## Selecting one of the crystals that contain magnesium by its Young's modulus

We search 10 crystals that contain magnesium for a Young's modulus of 183.2 GPa, within 6.0 GPa. Each candidate is calculated in turn with PET-OMat-S in UPET.

Earlier calculations provide the mean nearest-neighbour distance for all candidates. They are listed here.

| candidate | structure | mean nearest-neighbour distance (Å) |
|---|---|---|
| Mg4CdSnO6 | P-3m1 | 2.197 |
| MgZnCd2Te3S | P1 | 2.571 |
| MgFeF4 | Cmmm | 2.025 |
| Mg2Re2O7 | Fd-3m | 2.010 |
| Mg6SnAs | Amm2 | 2.923 |
| MgSiSbAs | P-4 | 2.536 |
| Mg3HgSe2S2 | Cm | 2.532 |
| Mg3Sb2 | P-3m1 | 2.905 |
| MgAg2SiS4 | Pmn2_1 | 2.282 |
| MgGeN2 | R-3m | 2.097 |

Earlier data on crystals that contain magnesium show a trend. A larger mean nearest-neighbour distance mostly comes with a lower Young's modulus. MgAg2SiS4 is calculated first. The Young's modulus is 49.2 GPa. To bring the value up, a crystal with a smaller mean nearest-neighbour distance is chosen. This is Mg2Re2O7 (2.010 Å), which gives 182.0 GPa. This meets the target of 183.2 GPa. The search ends here.